## Finding the thickness of a film with (010) faces that sets the mean nearest-neighbour distance of MgSiN2 (Pna2_1)

For MgSiN2 (Pna2_1), the thickness of a film with (010) faces is adjusted until the mean nearest-neighbour distance comes to 1.780 Å, within 0.002 Å. The mean nearest-neighbour distance is calculated with PBE in VASP. Runs are available only at 6.5, 9.7, 13 and 16.2 Å.

Run one is at 9.7 Å and gives 1.799 Å. The result is too high. To learn the direction, a second run is made at 6.5 Å. It gives 1.780 Å. The search finished after two runs. The last result is within the tolerance.